## Looking through crystals that contain sodium for the right band gap

Which of 10 crystals that contain sodium has a band gap of 3.8 eV, to within 0.1 eV? We calculate the band gap for one candidate at a time, using PBE+D4 in VASP. Here is the formation energy of each candidate, as found in earlier calculations.

```json
[
  {"candidate": "NaAuO (Cmme)", "formation energy (eV/atom)": -0.721},
  {"candidate": "Na2Sr6BiSbO12 (R-3)", "formation energy (eV/atom)": -2.333},
  {"candidate": "Na6Te2ClO8F (Fm-3m)", "formation energy (eV/atom)": -1.619},
  {"candidate": "NaSr3BiO6 (R-3c)", "formation energy (eV/atom)": -2.217},
  {"candidate": "Na6Se2ClO8F (Fm-3m)", "formation energy (eV/atom)": -1.624},
  {"candidate": "NaBr (rock salt)", "formation energy (eV/atom)": -1.749},
  {"candidate": "NaLi2Sb (Heusler)", "formation energy (eV/atom)": -0.555},
  {"candidate": "Na2S (P6_3/mmc)", "formation energy (eV/atom)": -1.023},
  {"candidate": "NaHF2 (R-3m)", "formation energy (eV/atom)": -2.291},
  {"candidate": "Na6S2ClO8F (Fm-3m)", "formation energy (eV/atom)": -2.011}
]
```

Among crystals that contain sodium, a higher formation energy has mostly gone with a smaller band gap in earlier results, and this helps us decide what to try next.

We begin with Na2S, which gives a band gap of 1.8 eV.

Since the value is too low, we look for a lower formation energy. NaBr has -1.749 eV/atom, and its result is 4.2 eV.

A straight line through the last two results puts the target at a formation energy of about -1.628 eV/atom. Of the crystals left, Na6Se2ClO8F comes nearest, with -1.624 eV/atom, and it gives 3.8 eV.

This lies within the tolerance, so we have found our crystal after three runs.